**Si3Ge3N8 (C2): the share of Si replaced by Sn required for a specified shear modulus**

To locate the share of Si replaced by Sn giving a shear modulus of 73 GPa (within 3 GPa) for Si3Ge3N8 (C2), a series of MACE-MPA-0 calculations was run in MACE. The grid of settings comprised 0, 33.3, 66.7 and 100 % only.

At 100 %, the initial calculation yielded 56 GPa.

Since the result from the extreme setting used first was too low, all remaining candidates lay on one side of it. The run with 33.3 % followed and yielded 88 GPa.

According to a linear estimate based on the last two runs, the target lay at about 65 %. The next run was therefore made at 66.7 %, giving 72 GPa.

This was within the tolerance, and the search ended.